From 11 crystals that contain sulfur, a crystal with a volume per atom of 14.228 Å³, within 0.500 Å³, is to be found. Candidates are calculated singly with PET-OMat-S in UPET 0.3.1.

For each candidate, the known mean atomic mass is given in the following table.

```
candidate     structure  mean atomic mass (u)
Al3Fe3S4O4          R3m                    31
Hg2Pb2Se3S           Pm                   136
Zn3Si2GeC3S3       P31m                    38
HfSnS4            I-4m2                    71
Hf2InS3           P-3m1                    95
CuInS2            P-4m2                    61
Sc2CdS4          spinel                    47
Hg3SnTe2S2       P4/mmm                   130
Zn4Te2SeS          Amm2                    78
Ag2GePbS4          C2/m                    78
NaPS3              C2/m                    30
```

In choosing among the candidates, use is made of the observation that, for crystals that contain sulfur, a higher mean atomic mass mostly goes with a larger volume per atom.

1. For Sc2CdS4, the first candidate, the volume per atom comes out as 22.695 Å³.
2. This is too high, so a crystal with a lower mean atomic mass is taken next: Al3Fe3S4O4, with 31 u. It gives 13.989 Å³.

The search among the crystals ends here, since this one fulfils the condition.